Which of 10 crystals that contain zinc has a Debye temperature of 175 K, within 10 K? We calculate the Debye temperature one candidate at a time with PBEsol in the unnamed plane-wave code.

Values of the mean nearest-neighbour distance from earlier calculations are available for all candidates and appear in the table that follows.

```
candidate    structure  mean nearest-neighbour distance (Å)
Mg2Zn3SeS4         R3m                                 2.36
ZnCuO2           P-4m2                                 1.95
Zn5Cd2Te6S         R3m                                 2.60
MgZn2Hg2Te5      I-4m2                                 2.71
Zn3CdAs8          C222                                 2.48
ZnAl2Te4         P-42m                                 2.64
Zn2GaNO2        Cmc2_1                                 1.92
ZrZnN2            P3m1                                 2.02
Mg2ZnCdSe4        P3m1                                 2.53
Zn2Cd2Te3Se       P3m1                                 2.63
```

Previous results for crystals that contain zinc suggest that their Debye temperature mostly falls as the mean nearest-neighbour distance rises, being lower where the mean nearest-neighbour distance is larger. This relation guided which candidates were tried.

The first calculation, for Zn2GaNO2, yields 461 K. The result is above the target, so ZnAl2Te4, with a larger mean nearest-neighbour distance of 2.64 Å, is calculated next and gives 223 K. This is too high, so a crystal with a larger mean nearest-neighbour distance comes next: MgZn2Hg2Te5, whose mean nearest-neighbour distance is 2.71 Å. It gives 171 K. The search thus ends with this crystal as the one that was sought.